Out of 8 crystals that contain copper, we want one whose formation energy comes to -0.1116 eV/atom, with a tolerance of 0.0200 eV/atom. The formation energy is computed with PBEsol in GPAW 26.7.0, one candidate after another.

From earlier calculations we already know the volume per atom of every candidate. The values are collected here:

```
candidate           volume per atom (Å³)
TiCuRu2 (P4/mmm)                   13.33
NaY2CuS4 (Cmcm)                    20.88
Al6CoCu2 (P-3m1)                   15.47
In2CuAsS2 (I-4m2)                  23.11
InCuAg2 (P4/mmm)                   16.43
Cu2Pt (R32)                        12.92
In4Cu4Se5S3 (Imm2)                 22.83
Cu3Au2 (C2/m)                      13.92
```

Among crystals that contain copper, a larger volume per atom mostly goes with a lower formation energy, according to earlier results. That helps us decide which candidate to try.

Our first candidate, NaY2CuS4, gives a formation energy of -1.6900 eV/atom. To bring the result up, we choose Cu2Pt, whose volume per atom of 12.92 Å³ is smaller. Its result is -0.0817 eV/atom. A straight line through the last two results puts the target at a volume per atom of about 13.07 Å³. Among the remaining candidates, TiCuRu2 comes nearest (13.33 Å³), and it gives -0.1158 eV/atom. This is the crystal we were looking for, so the search stops here.